The question to be answered is at which strain along [010] under uniaxial stress the density of NbMo3 (Cmmm) reaches 9.698 g/cm³, within 0.007 g/cm³. It is answered by calculations with r2SCAN in VASP 6.6.1. Only a limited set of settings is available for the calculations, namely -2, -1, 0, +1 and +2 %.

A first run is made at +1 %, and a value of 9.732 g/cm³ is obtained. The next setting is fixed by the observation that stretching a crystal usually lowers its density. As the present value is too high, the run is made at +2 %. It gives 9.695 g/cm³. The result agrees with the target within the tolerance, so the search is stopped after two runs. By interpolation between the runs, a value of exactly 9.698 g/cm³ is estimated at approximately +1.92 %.